The aim is to find the share of Mo replaced by W that brings the density of NbMo3Se8 (Pmm2) to 8.3 g/cm³, within 0.1 g/cm³. We answer this with LDA in SIESTA 5.4.2. The available settings are limited to 0, 33.3, 66.7 and 100 %.

We start at 33.3 % and obtain 7.7 g/cm³. This is too low, and a single run does not show which way to go, so we add a run at 66.7 %. It gives 8.3 g/cm³. This value is within the tolerance, which ends the search.